A search of crystals that contain antimony for a chosen minimum direct gap

The question is which of 9 crystals that contain antimony has a minimum direct gap of 0.99 eV, within 0.05 eV. The minimum direct gap is calculated with MS2 in VASP 6.6.1, one candidate at a time. All structures were first relaxed with r2SCAN, and the properties were then calculated on those geometries.

What is known beforehand is the mean atomic mass of each candidate, as given below.

```
candidate           mean atomic mass (u)
InSbO4 (P3_121)                    50.10
Al3Ga2Sb5 (R3m)                    82.92
Ca2ScSbO6 (P4/mmm)                 34.29
Ba3SbN (P6_3/mmc)                 109.55
TlSbO3 (R-3)                       74.83
K2Sb4S7 (C2/c)                     60.74
Al3InSb4 (I-42m)                   85.35
Ag6SbPSe6 (R3)                     90.98
BiSbO3 (R-3)                       75.75
```

For crystals that contain antimony, earlier calculations indicate that where the mean atomic mass is higher, the minimum direct gap is mostly smaller. This trend steers the search.

The first candidate is Ag6SbPSe6, with a calculated minimum direct gap of 1.37 eV.

That is too high, so a crystal with a higher mean atomic mass is chosen next: Ba3SbN, whose mean atomic mass is 109.55 u. It gives 0.98 eV.

This meets the target of 0.99 eV within the tolerance, so this crystal is the match, after two runs.